To find the pressure at which AlInO3 (P6_3/mmc) has a maximum zone-centre phonon frequency without LO shift of 786.0 cm⁻¹ (within 1.0 cm⁻¹), I ran a series of PBEsol calculations in VASP 6.6.1. Runs are possible at 0, 1.5, 3 and 4.5 GPa and at no other settings.

At 0 GPa, the calculation gives 760.2 cm⁻¹. Since the starting point was an extreme setting and the result was too low, the search can only move in one direction. The next candidate is 3 GPa, and it yields 777.6 cm⁻¹. Drawing a straight line through the two most recent points puts the target near 4.4 GPa, so the next run is at 4.5 GPa, the closest setting available, and it yields 786.0 cm⁻¹. With the result inside the tolerance, the search stops at this point.